The aim was to find the biaxial strain in the (0001) plane that brings the volume per atom of Hf2SiC (R-3m) to 15.839 Å³, within 0.030 Å³. I calculated it with SevenNet-0 in SevenNet. I can only run the calculation at the following settings: -2, -1, 0, +1 and +2 %.

The first run, at 0 %, gives 15.775 Å³. So far the value is too low. Since stretching a crystal usually gives it more volume, I moved to +1 %, which gives 15.924 Å³. Neither 0 % nor +1 % gives a result within the tolerance, although 15.839 Å³ lies between the two, and no setting lies between them. I report 0 % as the closest, at 15.775 Å³. A straight line through both results meets 15.839 Å³ at about +0.4 %.